The aim is to find the number of layers at which the band gap of Ge2SeS (P2_1/m) reaches 1.078 eV, within 0.003 eV. This is determined by a series of LDA calculations in GPAW. The crystal structures used in these calculations had previously been relaxed with rev-vdW-DF2. Within this study, a crystal can be evaluated at 1, 2, 3 and 4 layers only.

A first calculation is made at 1 layer and returns 1.255 eV.

The first run lay at the limit of the available settings, and its value is too high. Of the settings left, 2 layers is taken next. The result is 1.078 eV.

This value satisfies the tolerance, and the search therefore ends.